# Finding the biaxial strain in the (100) plane at which Cd3Br4Cl2 (P-1) reaches a target density

The question: at which biaxial strain in the (100) plane does the density of Cd3Br4Cl2 (P-1) reach 4.955 g/cm³, within 0.010 g/cm³? We answer it with MACE-MPA-0+D3(BJ) calculations in MACE. The available settings are -3.6, -2.4, -1.2 and 0 %. No other values can be run.

At 0 %, the first run gives 4.869 g/cm³. We try -2.4 % next, because the value is too low and stretching a crystal usually lowers its density. The run gives 5.045 g/cm³. The last two runs define a straight line. It meets the target at roughly -1.2 %. At -1.2 %, the nearest setting, we get 4.954 g/cm³. Close enough. The search stops after three runs.